**A step-by-step search among crystals of space group R3m that contain oxygen for a target density**

In this example we search among 12 crystals of space group R3m that contain oxygen. The goal is a density of 8.55 g/cm³, within 0.20 g/cm³. We run CHGNet 0.3.0 calculations in the chgnet package, one candidate after another. The mean atomic mass does not need to be calculated. The table below gives it for every candidate.

```
candidate,mean atomic mass (u)
Fe3SbO7,36.5
Cs2CdSeSO6,53.2
ScZnGaO4,34.9
ZnCdO2,52.4
AlBiO3,56.8
InAgO3,54.1
CaSnO3,41.4
NiBiO3,63.1
CaBi2O4,74.6
Ga2O3,37.5
CoPtSeO,87.2
Fe3AsO7,32.2
```

We can use earlier results for crystals of space group R3m that contain oxygen. In these, a higher mean atomic mass usually comes with a higher density. So the mean atomic mass helps us choose.

First we calculate Ga2O3. The result is 5.83 g/cm³. This result is too low. So we pick a crystal with a higher mean atomic mass. We choose NiBiO3, whose mean atomic mass is 63.1 u. It gives 8.55 g/cm³. With 8.55 g/cm³, NiBiO3 is within the tolerance. So NiBiO3 is our result. The search needed two runs.